## Matching a wanted volume per atom across crystals that contain chromium

Sought among 8 crystals that contain chromium: a volume per atom of 11.05 Å³, within 0.20 Å³. Candidates are calculated one at a time with PBEsol in VASP.

The candidates with their known mean atomic mass:

```
candidate    structure  mean atomic mass (u)
Cr3Mo4N7          C2/m                    46
TiVCr2C2          P4mm                    38
Ti2CrN3          P-3m1                    32
CrGaCo2        Heusler                    60
TaCrN2              Cm                    65
CrW2As2C          Amm2                    97
TaV2CrC4          C2/m                    48
TiCrCoNiSb2        R3m                    77
```

Previous results for crystals that contain chromium mostly pair a higher mean atomic mass with a larger volume per atom, and candidates are chosen accordingly.

For Ti2CrN3, the first candidate, volume per atom is 8.99 Å³. Below the target, so a higher mean atomic mass is tried next. TaV2CrC4, at 48 u, gives 9.31 Å³. Since the result falls short, the next pick has a higher mean atomic mass: TaCrN2 at 65 u, yielding 10.96 Å³. This crystal is the one looked for, and the search ends here.